## Finding the share of Ge replaced by Si that gives LiFe3Co3Ge4 (R3m) the wanted formation energy

For LiFe3Co3Ge4 (R3m), we look for the share of Ge replaced by Si at which the formation energy comes to -0.2163 eV/atom, allowing 0.0100 eV/atom either way. We use PBE in Quantum ESPRESSO for each calculation. We can only run the calculations at the following settings: 0, 25, 50, 75 and 100 %. Values in between are not available.

We start at 0 % and get -0.1665 eV/atom. Here is what we know so far: the first run used the end of the range, and its value is too high. The remaining settings all lie on one side of it. Trying 50 % next, we get -0.2626 eV/atom.

A linear estimate based on the last two runs points to about 26 %. At 25 %, the nearest available setting, the result is -0.2219 eV/atom. We have hit the target of -0.2163 eV/atom closely enough, so no more runs are needed. In total the search took three runs.